Crystals that contain silicon and the search for a wanted minimum direct gap

This section searches 10 crystals that contain silicon for a minimum direct gap of 0.9 eV, with a tolerance of 0.2 eV. We compute the minimum direct gap of one candidate after another with SCAN in VASP 6.6.1. Before these calculations, we relax the crystal structures with PBE.

The table below gives the known mean atomic mass of each candidate.

```json
[
  {"candidate": "Si2Sn", "structure": "Imm2", "mean atomic mass (u)": 58.3},
  {"candidate": "HfTi2Si3C6", "structure": "P31m", "mean atomic mass (u)": 35.9},
  {"candidate": "Li2CdSiO4", "structure": "C222_1", "mean atomic mass (u)": 27.3},
  {"candidate": "SiSn", "structure": "zinc blende", "mean atomic mass (u)": 73.4},
  {"candidate": "Si2Ge", "structure": "Cm", "mean atomic mass (u)": 42.9},
  {"candidate": "SiCO4", "structure": "I-4", "mean atomic mass (u)": 17.3},
  {"candidate": "SiGe2SnO8", "structure": "Pmmm", "mean atomic mass (u)": 35.0},
  {"candidate": "SiGe2C3", "structure": "Cm", "mean atomic mass (u)": 34.9},
  {"candidate": "ZrSiO4", "structure": "Pmmm", "mean atomic mass (u)": 30.6},
  {"candidate": "HfSiGeO6", "structure": "P2", "mean atomic mass (u)": 41.7}
]
```

The choice of the next candidate follows a trend seen in earlier results for crystals that contain silicon: a higher mean atomic mass mostly comes with a smaller minimum direct gap.

The first candidate is Si2Ge, and its minimum direct gap comes out as 1.2 eV.

Too high a value calls for a higher mean atomic mass. With 58.3 u, Si2Sn fits, and its calculation yields 0.9 eV.

This is the crystal the search looks for, and the search ends after two runs.